The question was at which pressure the volume per atom of VMoN2 (P4/mmm) reaches 9.032 Å³, within 0.010 Å³. We answered it with PBEsol calculations in Quantum ESPRESSO. The possible settings were 0, 3, 6 and 9 GPa, and runs were restricted to these.

We started at 0 GPa, which gave 9.263 Å³. Because pressure lowers the volume per atom and the last result was too high, the next setting followed directly: 3 GPa. Its run gave 9.181 Å³. Following a straight line through the last two points, the target should be reached near 8.5 GPa. We used 9 GPa, the nearest available setting, and obtained 9.030 Å³. It lay within the tolerance, and the search stopped there.